## Density of AgInTe2 (I-42d) as a function of pressure

The objective is a density of 6.07 g/cm³ for AgInTe2 (I-42d), to within 0.02 g/cm³, by adjusting the pressure. Each run is an r2SCAN calculation in VASP. Only the following settings can be evaluated: 0, 1, 2, 3 and 4 GPa.

At 0 GPa, the initial run gives 5.82 g/cm³. With the result too low, the next setting is chosen on the side indicated by physics: pressure raises the density. The run at 1 GPa returns 5.96 g/cm³. A linear estimate from the last two runs places the target near 1.8 GPa. The run is therefore made at 2 GPa, the closest available setting, and gives 6.08 g/cm³. This satisfies the tolerance, and the search is concluded.

For reference, the complete set of runs is tabulated below in the sequence in which they were carried out.

```
pressure (GPa)	density (g/cm³)
0	5.82
1	5.96
2	6.08
```